Finding the biaxial strain in the (0001) plane that gives PtSeS (P3m1) a set density

The task was to find the biaxial strain in the (0001) plane that brought the density of PtSeS (P3m1) to 8.428 g/cm³, within 0.005 g/cm³. Calculations were done with r2SCAN+rVV10 in VASP. Runs were possible only at -3, -1.5, 0, +1.5 and +3 %.

At 0 %, the first result was 8.456 g/cm³. The value was above the target, and the direction was not yet known, so we tried +1.5 % next. This gave 8.492 g/cm³. Following a straight line through the previous two runs to about -1.2 %, we ran at the nearest setting, -1.5 %, and obtained 8.427 g/cm³. This met the target of 8.428 g/cm³ within the tolerance after three runs in total.

The following table records each run in the sequence in which it was performed.

| strain (%) | density (g/cm³) |
|---|---|
| 0 | 8.456 |
| 1.5 | 8.492 |
| -1.5 | 8.427 |